### Screening crystals that contain germanium for a target reflectance at 589 nm

We look for a crystal among 10 crystals that contain germanium whose reflectance at 589 nm is 8.2 %, to within 2.0 %. Each candidate is calculated in turn with r2SCAN, using VASP 6.6.1.

For each candidate, the band gap is already known from previous calculations. The values are:

| candidate | structure | band gap (eV) |
|---|---|---|
| Mg3BeGe4P8 | C2 | 1.38 |
| Fe4Co2SiGe | Pmn2_1 | 0.00 |
| ZrGe2SnO6 | P4/mmm | 1.67 |
| Sc2Ge2O7 | C2/m | 5.06 |
| NiIrGe2 | Pmc2_1 | 0.00 |
| Zn2GeO4 | I-42d | 2.52 |
| MgAg2GeSe4 | I-4 | 0.97 |
| Sr2SiGeO6 | P4/mmm | 1.88 |
| ZrGeO3 | cubic perovskite | 1.66 |
| Zn4SiGeO8 | I-4 | 2.93 |

The choice of candidates is guided by earlier results for crystals that contain germanium, in which a larger band gap mostly came with a lower reflectance at 589 nm. For ZrGe2SnO6, the first crystal calculated, the result is 25.2 %. Since the value is too high, the next candidate is Zn4SiGeO8, with a larger band gap of 2.93 eV. Its result is 9.1 %. This crystal is the one sought, and the search ends with two runs in total.